A target volume per atom among crystals that contain caesium

We search among 10 crystals that contain caesium for one with a volume per atom of 35.412 Å³ within 1.000 Å³, computing one candidate at a time with PET-MAD-S 1.6 in UPET 0.3.1. Each candidate comes with a known mean atomic mass, as listed here:

| candidate | structure | mean atomic mass (u) |
|---|---|---|
| CsKClF | P4/mmm | 57 |
| Cs2NaAlF6 | Fm-3m | 43 |
| Cs2Na2PBr | P4mm | 70 |
| CsSbSe2 | P2/c | 103 |
| Cs2AuPdF6 | Fm-3m | 68 |
| CsRbSCl6 | P4_2/mmc | 51 |
| Cs2SnPbI6 | P4/m | 135 |
| CsSnPbI5 | Fmmm | 137 |
| Cs2AgAsBr6 | P4/mmm | 93 |
| Cs2Sn2IBrCl4 | P4/mmm | 85 |

The choice follows a trend seen in earlier results for crystals that contain caesium. Those with a higher mean atomic mass mostly also have a larger volume per atom. The first candidate is Cs2AuPdF6, and its volume per atom comes out as 17.654 Å³. This is too low, so we take a crystal with a higher mean atomic mass next: Cs2SnPbI6, whose mean atomic mass is 135 u. It gives 48.363 Å³. From a linear estimate through the last two points, the target lies at a mean atomic mass of about 107 u. CsSbSe2, at 103 u, comes closest and returns 39.971 Å³. The last two results define a line that meets the target at a mean atomic mass of roughly 86 u. We choose Cs2Sn2IBrCl4, with 85 u, and get 37.547 Å³. A linear estimate from the last two results places the target near a mean atomic mass of 69 u. We take Cs2Na2PBr, the closest remaining candidate at 70 u, and obtain 35.147 Å³. The value meets the target of 35.412 Å³ within the tolerance, so this crystal is the one we want.